**A screen of crystals of four elements by minimum direct gap**

The runs below search 13 crystals of four elements for one whose minimum direct gap is 0.6 eV, allowing 0.1 eV either way. Each run covers one candidate and uses PBE in GPAW. The following table shows the mean atomic mass of all candidates, known in advance.

| candidate | mean atomic mass (u) |
|---|---|
| Sc2Al3InN6 (Amm2) | 31 |
| MgPb4Te2Se3 (Cm) | 135 |
| Cs2AlAgBr6 (Fm-3m) | 88 |
| Sr2TiSnO6 (C2/m) | 44 |
| ZnPbSeS (Pmm2) | 96 |
| MgTi2Hg3Se8 (C2) | 97 |
| CsRbICl (R3m) | 95 |
| Ba2Ti3PbO9 (P4/mmm) | 51 |
| Cs2TaNbO6 (Pmm2) | 64 |
| KYHf2O6 (Amm2) | 58 |
| Tl12Br8NF (P4/m) | 142 |
| Zn4CdTe4S (Imm2) | 92 |
| Sc2AlGaO6 (R3) | 28 |

Among crystals of four elements, earlier results suggest that the minimum direct gap mostly falls as the mean atomic mass rises. The search uses this to choose the next candidate.

For the first candidate, Cs2AlAgBr6, the calculation gives 1.2 eV.

Too high, so the next choice is MgTi2Hg3Se8, whose mean atomic mass is higher (97 u). The result is 0.6 eV.

The search stops here, since this crystal is the one that was looked for.